# Finding the biaxial strain in the (0001) plane that gives Bi2S3 (R-3m) a target minimum direct gap

The task is to find the biaxial strain in the (0001) plane at which Bi2S3 (R-3m) has a minimum direct gap of 0.672 eV, to within 0.009 eV. The calculations use LDA in FLEUR MaX-R8.1. Before these calculations, the structures had been relaxed with r2SCAN+D3(BJ), which is not the method used for the values here. Only -1.5, -0.75, 0, +0.75 and +1.5 % can be chosen as settings for a run.

The starting run at +0.75 % comes out at 0.549 eV.
The result falls short of the target. To see which way to go, we make a second run at +1.5 %, giving 0.500 eV.
That moved us away from the target. The next run is at 0 %, on the other side, and gives 0.597 eV.
A linear estimate from the last two runs puts the target near −1.16 %. We run at −1.5 %, the closest available setting, and get 0.693 eV.
We now know the target falls between the results at −1.5 % and 0 %. At −0.75 %, a setting between them, we get 0.646 eV.
Between −1.5 % and −0.75 % there is no further setting to try, and neither of them comes within the tolerance of the target, even though 0.672 eV lies between their results. The closer one is −1.5 %, giving 0.693 eV. Drawing a straight line between the two results, the target is reached at about −1.16 %.